### Which of the crystals that contain titanium has the wanted band gap

The target is a band gap of 3.11 eV, within 0.20 eV. There are 8 crystals that contain titanium to choose from. Candidates are calculated one by one, using evGW0@r2SCAN in VASP. The structures came from an earlier relaxation. That relaxation used HSE06. No calculation is needed for the mean atomic mass. It is known for every candidate, as listed.

```
candidate              mean atomic mass (u)
Zr2HfTiO8 (C222)                      44.73
TiNiGe (half-Heusler)                 59.73
Ti4NiPt3Ge4 (P-43m)                   93.83
Ba2CaTi4PbO12 (Fmm2)                  45.27
CaTiS3 (I4/mcm)                       36.83
Sr2TiPtO6 (I4/m)                      51.42
Ca2Ti2SO5 (Fmm2)                      28.79
Ti3SiO8 (P3m1)                        24.97
```

For crystals that contain titanium, earlier results link two properties. When the mean atomic mass is higher, the band gap is mostly smaller. The search follows this trend.

The search begins with Ti4NiPt3Ge4. The band gap is 1.09 eV. The result is below the target. A crystal with a lower mean atomic mass is needed. TiNiGe has a mean atomic mass of 59.73 u, and it gives 1.14 eV. The value falls short. So the search moves to a lower mean atomic mass. Next is Zr2HfTiO8, with 44.73 u. It yields 5.46 eV. The last two results define a straight line. That line meets the target at a mean atomic mass near 52.89 u. So Sr2TiPtO6 is next, at 51.42 u. It yields 3.08 eV. The search ends here. This crystal is the one sought.